At which strain along [1-100] under uniaxial stress does the mean nearest-neighbour distance of ZrWC2 (P-6m2) come to 2.2349 Å, within 0.0004 Å? We settle this by calculations with PBEsol in VASP. Calculations are available only at the following settings: -1.2, 0, +1.2 and +2.4 %.

A first calculation at +1.2 % yields 2.2340 Å. The value so far is too low. Since stretching a crystal usually moves its atoms apart, the next setting to try is +2.4 %, which gives 2.2351 Å. That is close enough to the target of 2.2349 Å, and the search stops. An interpolation between the runs places the exact value of 2.2349 Å at roughly +2.18 %.